We want the biaxial strain in the (100) plane that brings the density of GaInSbAs (Pmm2) to 5.657 g/cm³. A deviation of up to 0.020 g/cm³ is accepted. The runs use PET-MAD-S 1.6, in UPET. We can only run the calculations at -2.4, -1.2, 0, +1.2 and +2.4 %.

The first run is at +1.2 %. It gives 5.447 g/cm³. So far the value is too low. Since stretching a crystal usually lowers its density, the search moves to -1.2 %. The result is 5.621 g/cm³.

We have not gone far enough. The next run is at -2.4 %, a step further on. It returns 5.708 g/cm³. No setting meets the target. The settings -2.4 % and -1.2 % are neighbours, and 5.657 g/cm³ falls between their results. Both miss the tolerance. The nearer is -1.2 %, with 5.621 g/cm³. Linear interpolation puts the target at roughly -1.7 %.